### Finding a crystal with a chosen mean nearest-neighbour distance among crystals that contain molybdenum

Among 9 crystals that contain molybdenum, we are looking for one whose mean nearest-neighbour distance is 2.11 Å, to within 0.02 Å. Each candidate is calculated in turn with r2SCAN in VASP 6.6.1. The table below lists the mean atomic mass of each candidate, which is already known.

```json
[
  {"candidate": "GaMo3", "structure": "Pm-3n", "mean atomic mass (u)": 89},
  {"candidate": "VMoN2", "structure": "Pmma", "mean atomic mass (u)": 44},
  {"candidate": "Ti3Nb2MoN6", "structure": "P4/mmm", "mean atomic mass (u)": 42},
  {"candidate": "ZrMo3N4", "structure": "P-3m1", "mean atomic mass (u)": 54},
  {"candidate": "MoP", "structure": "WC type", "mean atomic mass (u)": 63},
  {"candidate": "W4MoN5", "structure": "Cm", "mean atomic mass (u)": 90},
  {"candidate": "TaNbMo3", "structure": "R3m", "mean atomic mass (u)": 112},
  {"candidate": "Ga2Mo3", "structure": "P4/mbm", "mean atomic mass (u)": 85},
  {"candidate": "Pt2WMo", "structure": "Pmm2", "mean atomic mass (u)": 167}
]
```

Earlier results show that, for crystals that contain molybdenum, the mean nearest-neighbour distance is mostly larger where the mean atomic mass is higher. This is the rule we use to pick candidates.

The first candidate is TaNbMo3, and its mean nearest-neighbour distance comes out at 2.74 Å. The value lies above the target, so we turn to Ti3Nb2MoN6, whose mean atomic mass of 42 u is lower. It comes out at 2.12 Å. This is the crystal we were looking for.